Which biaxial strain in the (001) plane gives ZrHfO4 (P-4m2) a mean nearest-neighbour distance of 2.0662 Å, within 0.0020 Å? Calculations with WC, carried out in SIESTA, settle this. Calculations are available only at -2, -1, 0, +1 and +2 %.

A first run at +1 % gives 2.0857 Å. Because stretching a crystal usually moves its atoms apart, the search can respond to a value that is too high in a definite way. It continues with −1 %. That run gives 2.0659 Å. With this value the target is reached within the tolerance. The search is complete.